# Target density for Si2GeO6 (C2): search over biaxial strain in the (001) plane

This search targets a density of 3.02 g/cm³, within 0.01 g/cm³, for Si2GeO6 (C2), varying the biaxial strain in the (001) plane. All runs use PBEsol in VASP. Calculations are available only at the following settings: 0, +1, +2 and +3 %.

At 0 %, the first run yields 3.17 g/cm³. It is known that stretching a crystal usually lowers its density. As the value was too high, the search moved to +2 %, and the result was 3.07 g/cm³.

A straight line through the last two runs reaches the target at about +3.0 %. The nearest available setting is +3 %, which gives 3.02 g/cm³. This meets the target within the tolerance. In total, three runs were needed.

Table of all runs, listed in the order in which they were carried out:

| strain (%) | density (g/cm³) |
|---|---|
| 0 | 3.17 |
| 2 | 3.07 |
| 3 | 3.02 |